# Finding the strain along [001] under uniaxial stress that gives SiGe3 (P-4m2) a chosen mean nearest-neighbour distance

Task: find the strain along [001] under uniaxial stress at which SiGe3 (P-4m2) has a mean nearest-neighbour distance of 2.437 Å, give or take 0.001 Å. Each run uses r2SCAN in GPAW 26.7.0. The available settings are 0, +1.5, +3 and +4.5 %. No others can be run.

At 0 %, the starting point, the value is 2.424 Å.

The result so far is too low. Physics gives a guide here: stretching a crystal usually moves its atoms apart. Following it, we choose +3 % and obtain 2.437 Å.

The target is met, so the search finishes.